**Finding a crystal with a wanted elastic constant C12 among crystals with the cubic perovskite structure**

Among 13 crystals with the cubic perovskite structure, which has an elastic constant C12 of 87.49 GPa? We accept a deviation of 4.00 GPa. The elastic constant C12 comes from PET-OMAD-S calculations in UPET, one candidate at a time. We already know the mean nearest-neighbour distances from earlier calculations. They are:

```
candidate  mean nearest-neighbour distance (Å)
KPbCl3                                  3.0311
RbGeI3                                  3.1460
MgSnO3                                  2.1576
RbMgF3                                  2.1986
RbPbI3                                  3.3760
NbPbO3                                  2.1898
RbCdCl3                                 2.8011
KMgH3                                   2.1534
CsSnI3                                  3.3132
SrSnO3                                  2.1975
MgTlH3                                  2.1519
CaTiO3                                  2.0789
BaTaO3                                  2.2061
```

Earlier results for crystals with the cubic perovskite structure link the two properties: a larger mean nearest-neighbour distance usually means a lower elastic constant C12. We use this to choose. First comes RbCdCl3, with a result of 19.68 GPa. The value is too low. Next comes CaTiO3, whose mean nearest-neighbour distance is smaller, at 2.0789 Å. It gives 96.79 GPa. The last two results, joined by a straight line, point to a mean nearest-neighbour distance of about 2.1660 Å. Nearest among the remaining crystals is MgSnO3, with 2.1576 Å. Its result is 88.46 GPa. That matches the target of 87.49 GPa. The search ends here.